# Selecting one of the films with (101) faces that contain oxygen by its work function

This experiment searches 15 films with (101) faces that contain oxygen for a work function of 5.67 eV, allowing 0.10 eV either way. Each candidate is calculated separately with PBEsol, using VASP.

Earlier calculations give the mean nearest-neighbour distance for every candidate, as the following table shows.

```
candidate     crystal structure                    film  mean nearest-neighbour distance (Å)
HfWO4(101)               P4/mmm                   5.7 Å                                2.082
WO3(101)                 P4/ncc                  11.0 Å                                1.795
AgO(101)               P4_2/mmc                   5.6 Å                                2.036
Cu3SO2(101)                   –   8 Å, S at the surface                                1.942
CuO(101)                      –   8 Å, O at the surface                                1.856
Sm2SbO2(101)             I4/mmm                   3.7 Å                                2.383
Ce2BiO2(101)             I4/mmm                   3.8 Å                                2.383
Sm2TeO2(101)             I4/mmm                   3.8 Å                                2.354
Cu3SeO2(101)                  –  8 Å, Se at the surface                                1.967
TlNi2SO(101)                  –   7 Å, O at the surface                                2.125
Ag3NO2(101)                   –   8 Å, N at the surface                                2.040
Li4WO4(101)                I4/m                  11.6 Å                                1.908
FeO(101)               P4_2/mmc                   7.3 Å                                1.868
Gd2BiO2(101)             I4/mmm                   3.7 Å                                2.361
Ag3SeO2(101)                  –  8 Å, Se at the surface                                2.134
```

The choice of candidates is guided by a trend seen in earlier results for films with (101) faces that contain oxygen: where the mean nearest-neighbour distance is larger, the work function is mostly smaller.

We start with Ag3NO2(101). Its work function comes out as 5.51 eV. The result lies below the target, which points to a smaller mean nearest-neighbour distance. The next candidate is AgO(101), with 2.036 Å, and it gives 5.69 eV. With this the search is complete. This crystal meets the target of 5.67 eV within the tolerance.